Out of 10 crystals that contain palladium, one with a mean nearest-neighbour distance of 2.564 Å is wanted, within 0.030 Å. The mean nearest-neighbour distance of each candidate is calculated separately, with PBE in VASP 6.6.1. The table below lists the mean atomic mass of each candidate, which is already known.

```
candidate     structure  mean atomic mass (u)
Rb2Pd3Te4          Fddd                111.18
Pd4SeS7              R3                 60.76
MgPd3        Cu3Au type                 85.89
EuPdPtAs2        P4/nmm                120.66
NiPd               Pmmn                 82.56
Al3GaPd4             R3                 72.04
NdPdBi     half-Heusler                153.21
Li2Pd               R3m                 40.10
Fe2NiPdB2          Fmm2                 49.74
CoNiPd2O4          C2/m                 49.31
```

Among crystals that contain palladium, a higher mean atomic mass has mostly gone together with a larger mean nearest-neighbour distance in earlier results, and the search uses this to choose the next candidate.

Starting with NdPdBi, the calculated mean nearest-neighbour distance is 2.981 Å. Since the value is too high, the next choice is Rb2Pd3Te4, with a lower mean atomic mass of 111.18 u. The result is 2.940 Å. This is too high, so the next candidate has a lower mean atomic mass: Al3GaPd4, whose mean atomic mass is 72.04 u. It gives 2.572 Å. This is the crystal the search was looking for.